Identification of a crystal of prescribed density among crystals of two elements

The task is to find, among 11 crystals of two elements, one whose density equals 2.75 g/cm³ within 0.40 g/cm³. Each candidate is calculated in turn with VASP at the r2SCAN level.

Each candidate is listed with its mean atomic mass, which is known beforehand.

| candidate | structure | mean atomic mass (u) |
|---|---|---|
| Mg3Sc | P6_3/mmc | 29.47 |
| CaF2 | Pnnm | 26.02 |
| K3Ba | Fm-3m | 63.66 |
| CdS | R3m | 72.23 |
| TaAl5 | P6_322 | 52.64 |
| TiMo7 | P2/m | 89.94 |
| SiGe5 | I-4m2 | 65.21 |
| PtSb | rock salt | 158.42 |
| Al2Ni | I4/mcm | 37.55 |
| FePd | R-3m | 81.13 |
| WMo | Cmm2 | 139.90 |

Earlier results for crystals of two elements show that a higher mean atomic mass mostly goes with a higher density. This is used to guide the choice of candidates. Starting with FePd, the result is 9.78 g/cm³. Since the result is too high, a lower mean atomic mass is required. The candidate CaF2 (26.02 u) gives 2.71 g/cm³. The target, 2.75 g/cm³, is met by this crystal, which is therefore the one sought.